We look for the biaxial strain in the (001) plane at which AlSi2O6 (C222) has a volume per atom of 15.21 Å³ (to within 0.01 Å³), using MACE-MPA-0 in MACE. Runs can be performed at -3, -2, -1 and 0 %, but not at any intermediate setting.

Our first run is at 0 % and gives 15.26 Å³. So far the value is too high. We know that stretching a crystal usually gives it more volume, so the search continues with -1 % and obtains 15.21 Å³. That result meets the target of 15.21 Å³ within the tolerance, and we stop after two runs.